### Finding the biaxial strain in the (0001) plane at which B2PN (P3m1) reaches a target volume per atom

At which biaxial strain in the (0001) plane the volume per atom of B2PN (P3m1) comes to 8.993 Å³, within 0.020 Å³, is settled here by calculations with PBE in GPAW 26.7.0. Within this work, runs are possible at -1.5, -0.75, 0, +0.75 and +1.5 % and at no other settings.

A first run is made at -0.75 % and gives 8.740 Å³. It is known that stretching a crystal usually gives it more volume. With the present value too low, the next run therefore uses 0 %, which yields 8.861 Å³. Linear estimation from the last two runs gives about +0.82 %. Of the available settings, +0.75 % lies nearest, and it yields 8.982 Å³. Here the tolerance is met, and the search stops after three runs in total.